At which biaxial strain in the (0001) plane does the mean nearest-neighbour distance of MgZn3O4 (P3m1) come to 1.9755 Å, within 0.0020 Å? We settle this by calculations with PBE in VASP. Calculations are available only at the following settings: -3, -1.5, 0, +1.5 and +3 %.

We begin at +3 % and obtain 2.0223 Å. The value so far is too high. Since stretching a crystal usually moves its atoms apart, the next setting to try is 0 %, which gives 1.9988 Å. A straight line through the last two runs reaches the target at about −3.0 %. The nearest available setting is −3 %, which gives 1.9765 Å. This is close enough to 1.9755 Å to end the search, which took three runs in total.